### Value of biaxial strain in the (10-10) plane giving a required volume per atom for Mg5ZnO6 (P31m)

The volume per atom of Mg5ZnO6 (P31m) is to reach 11.88 Å³, within 0.02 Å³, by choice of the biaxial strain in the (10-10) plane. Runs use r2SCAN in VASP. Calculations can be run at 0, +1, +2 and +3 % only.

Starting at 0 % gives 11.77 Å³. The current value is too low. It is known that stretching a crystal usually gives it more volume. The next setting is therefore +2 %, giving 12.02 Å³. Taking the last two runs as a straight line, the target falls at about +0.9 %. The closest setting available, +1 %, yields 11.89 Å³. That is close enough to the target, so the search stops here.